Search over biaxial strain in the (110) plane for a wanted density of AlNi (CsCl type)

This search looked for the biaxial strain in the (110) plane that brought the density of AlNi (CsCl type) to 5.908 g/cm³, with a tolerance of 0.020 g/cm³, using PBE in Quantum ESPRESSO. The set of settings at which runs could be made was restricted to -3, -2, -1 and 0 %.

At −1 %, the first run gave 5.955 g/cm³. The current value was too high, and stretching a crystal usually lowers its density. Accordingly, 0 % was chosen as the next setting. Its run gave 5.875 g/cm³. The search ended without a setting that met the tolerance. The target of 5.908 g/cm³ lay between the results for the neighbouring settings −1 % and 0 %, but neither was close enough. The closer of the two was 0 %, with 5.875 g/cm³. A straight line between the two results reached the target at about −0.4 %.